**Search over strain along [100] under uniaxial stress for a given mean nearest-neighbour distance of Sr2TiSnO6 (I4/m)**

The question addressed here is which strain along [100] under uniaxial stress gives Sr2TiSnO6 (I4/m) a mean nearest-neighbour distance of 2.085 Å, to within 0.001 Å. Runs are carried out with PBEsol in the unnamed plane-wave code. The set of permitted settings is limited to -1.6, -0.8, 0, +0.8 and +1.6 %, and any run must use one of these.

Run one is made at -1.6 % and gives 2.081 Å. It is known that stretching a crystal usually moves its atoms apart. With the present value too low, the search therefore moves to 0 %, which returns 2.089 Å.

On a linear estimate from the two most recent runs, the target lies near -0.80 %. A run at -0.8 %, the nearest available setting, gives 2.085 Å. The target is reached to within tolerance, and the search ends.